Adjusting share of Bi replaced by Sb to reach a target lattice parameter a for NiBi (NiAs type)

The question is which share of Bi replaced by Sb brings the lattice parameter a of NiBi (NiAs type) to 4.11 Å, within 0.01 Å. It is answered by PBEsol calculations carried out with VASP. Runs are available at 0, 6.25, 12.5 and 25 % and at no intermediate or further settings.

The run at 25 % is the first and gives 4.05 Å.

With the first run at the edge of the range giving too low a value, the search could only move in one direction. 6.25 % was therefore used next and gave 4.09 Å.

Continuing in the same direction to 0 % gives 4.11 Å, as the previous step was too short.

This meets the target within the tolerance. The search stops here, with three runs made in total.